**Finding the biaxial strain in the (001) plane that gives Sc2GaInN4 (P2_1/m) a set band gap**

PBEsol calculations in the unnamed code are used to find the biaxial strain in the (001) plane at which Sc2GaInN4 (P2_1/m) has a band gap of 1.36 eV, to within 0.01 eV. The available settings are -2.4, -1.6, -0.8 and 0 %, and no runs can be made at other values.

First run at -1.6 %: 1.29 eV.

This is too low, but one point gives no direction. Trying -2.4 %, which gives 1.24 eV.

A straight line through the last two runs reaches the target at about -0.48 %. Nearest available setting: -0.8 %, giving 1.33 eV.

The last two points put the target near -0.27 % on a straight line. Run at 0 %, the nearest available, gives 1.36 eV.

That lies close enough to the target of 1.36 eV, and the search stops here after four runs.

Each run from the text above is listed below in the sequence in which it was done.

```
strain (%)  band gap (eV)
-1.6                 1.29
-2.4                 1.24
-0.8                 1.33
0                    1.36
```